Target: a density of 10.894 g/cm³, within 0.030 g/cm³, for GaWP (C2). Setting varied: biaxial strain in the (001) plane. Method: r2SCAN in VASP 6.6.1. Calculations are available only at 0, +1.5, +3 and +4.5 %.

The first run, at +1.5 %, gives 10.686 g/cm³. It is known that stretching a crystal usually lowers its density. The value so far is too low, so the search continues with 0 %, which yields 10.908 g/cm³. The result lies close enough to 10.894 g/cm³, within the tolerance, and the search is complete. Exactly 10.894 g/cm³ would follow at about +0.09 %, by interpolation between the runs.